# Finding the thickness of a film with (110) faces that gives Fe (bcc) the wanted net spin moment per atom

Using PBEsol in GPAW, we look for the thickness of a film with (110) faces at which Fe (bcc) has a net spin moment per atom of 2.206 μB, give or take 0.010 μB. The workflow supports runs at 5.9, 9.8, 13.8 and 17.7 Å and at no other settings.

Our first run is at 5.9 Å and gives 2.503 μB.
A first run at the outermost setting gave a value that was too high. The only way to go from there is toward the other end, so we tried 13.8 Å next and got 2.238 μB.
The last step helped but did not go far enough, so we move on to 17.7 Å. The result there is 2.208 μB.
This meets the target of 2.206 μB within the tolerance, so no further runs are needed.